At which biaxial strain in the (10-10) plane does Ni3Pb2Se2 (R-3m) reach a mean nearest-neighbour distance of 2.4382 Å, within 0.0003 Å? This is determined by calculations with PBEsol in VASP 6.6.1. No runs are provided outside the set -1.5, -0.75, 0, +0.75 and +1.5 %.

At +1.5 %, the first calculation yields 2.4398 Å. The current value is too high. Since stretching a crystal usually moves its atoms apart, the next setting is 0 %, which gives 2.4383 Å. That lies within the tolerance, so no further runs are made.